On the choice of biaxial strain in the (100) plane that gives HfSnO4 (Cmmm) a desired minimum direct gap

For HfSnO4 (Cmmm), the aim is to find the biaxial strain in the (100) plane at which the minimum direct gap comes to 2.406 eV within 0.010 eV. Calculations with LDA, carried out in GPAW 26.7.0, settle the matter. The calculations, however, can be carried out only at the settings -0.8, 0, +0.8 and +1.6 %, and the answer must therefore be sought among these values.

At -0.8 %, the starting point, the result is 2.546 eV. The search began at an end of the available settings, where the result proved too high. With every remaining option on the opposite side, the natural next step was 0 %, and it produced 2.474 eV. The last two runs, joined by a straight line, suggest that the target is reached at about +0.76 %. We therefore take +0.8 %, the nearest setting, and obtain 2.401 eV. That is close enough to 2.406 eV, so no further run is needed.